For NbSeS (single layer), we want the biaxial strain in its plane at which its mean nearest-neighbour distance equals 2.489 Å within 0.002 Å. Runs with PBEsol in GPAW 26.7.0 settle this. The settings available for the runs were -3, -1.5, 0, +1.5 and +3 %, and no others.

We start at +1.5 %, which gives 2.510 Å. The value so far is too high. Since stretching a crystal usually moves its atoms apart, the next setting should lie on the side that corrects this, so we try 0 %, which gives 2.498 Å. A linear estimate from the last two runs puts the target near -1.1 %, so we run at -1.5 %, the closest setting available, and get 2.488 Å. That is close enough to the target of 2.489 Å, and the search stops after three runs.

For reference, every run from this section is collected in the following table, in the order it was carried out.

```
strain (%),mean nearest-neighbour distance (Å)
1.5,2.510
0,2.498
-1.5,2.488
```